**Reaching a chosen mean nearest-neighbour distance in HfO2 (P2_1/c) by adjusting the share of Hf replaced by Zr**

The target is a mean nearest-neighbour distance of 2.109 Å (within 0.001 Å) for HfO2 (P2_1/c). Calculations with SevenNet-0 in SevenNet locate the required share of Hf replaced by Zr. We considered exclusively the values 0, 25, 50, 75 and 100 %.

Starting from 75 %, the result is 2.103 Å. Below target after one run, the search continues at 100 %, with a result of 2.109 Å. This lies within the tolerance of the target, so the search ends after two runs.